## Finding the pressure that gives WMoS4 (Pmma) a chosen band gap

The task is to find the pressure at which WMoS4 (Pmma) has a band gap of 0.537 eV, to within 0.010 eV. The calculations use optB88-vdW in CP2K 2026.2. Before these calculations, the structures were relaxed with a different method, PBE+D3(BJ). Only the following settings are available for runs: 0, 1, 2, 3 and 4 GPa.

Starting at 0 GPa, we find 0.762 eV.

The result at the extreme setting exceeds the target, which leaves settings on a single side. Of these, 1 GPa is the next to run, and it returns 0.692 eV.

If the value changes linearly, the target lies at about 3.2 GPa. So we take 3 GPa, the nearest setting, and find 0.581 eV.

From a straight line through the last two points we estimate 3.8 GPa. The closest setting available is 4 GPa, giving 0.534 eV.

This result is close enough to the target of 0.537 eV, and we stop here after four runs.

The following table gathers each run mentioned above, arranged in the order in which it was made.

| pressure (GPa) | band gap (eV) |
|---|---|
| 0 | 0.762 |
| 1 | 0.692 |
| 3 | 0.581 |
| 4 | 0.534 |